The aim of this search is to find the strain along [010] under uniaxial stress at which the density of SiO2 (C222_1) reaches 2.127 g/cm³, within 0.004 g/cm³. The question is answered with PBEsol calculations in VASP. Runs can be carried out only at 0, +1.5, +3 and +4.5 %, so the answer has to be found among these settings.

The initial run is made at 0 % and gives 2.158 g/cm³. Stretching a crystal usually lowers its density, as is known from physics. With the current value too high, this fixes the side on which the next setting lies, and +3 % was therefore run. Its result was 2.094 g/cm³. Drawing a straight line through the last two runs places the target near +1.5 %. The closest setting that can be used is +1.5 %, and there the result is 2.127 g/cm³. This result lies close enough to the target, so no further runs are needed.